At which thickness of a film with (111) faces does the minimum direct gap of K2S (antifluorite) come to 2.350 eV, to within 0.010 eV? Calculations with LAK in VASP 6.6.1 are used to find out. The crystal structures had been relaxed with r2SCAN before these calculations. Only the settings 4.3, 8.6, 12.9 and 17.2 Å can be run.

The search starts at 12.9 Å, with a result of 2.533 eV. The result exceeds the target. A second run at 17.2 Å, needed to establish the direction, yields 2.554 eV. Since the step increased the deviation, the setting is moved to the other side, to 8.6 Å, giving 2.485 eV. The last step went in the right direction but not far enough, so the next run is at 4.3 Å. It gives 2.352 eV. The result is within the tolerance, so no further runs are needed. Total: four runs.